Finding the biaxial strain in the (001) plane at which LiC (Immm) reaches a given minimum direct gap

Problem: find the biaxial strain in the (001) plane for which the minimum direct gap of LiC (Immm) equals 3.656 eV within a tolerance of 0.020 eV. Calculations use PBEsol in VASP. Consider only 0, +1.5, +3 and +4.5 %, since runs at any other setting are not possible here.

The first run, at 0 %, gives 3.415 eV. At the outermost setting the value is too low. The remaining candidates all lie on one side, and the next is +1.5 %. This run gives 3.545 eV.

The line through the two most recent results meets the target at roughly +2.8 %. Rounded to an available setting, this is +3 %, giving 3.664 eV. Result: +3 %, with 3.664 eV, which is within tolerance of the target 3.656 eV.

All runs are tabulated below in the order performed.

| strain (%) | minimum direct gap (eV) |
|---|---|
| 0 | 3.415 |
| 1.5 | 3.545 |
| 3 | 3.664 |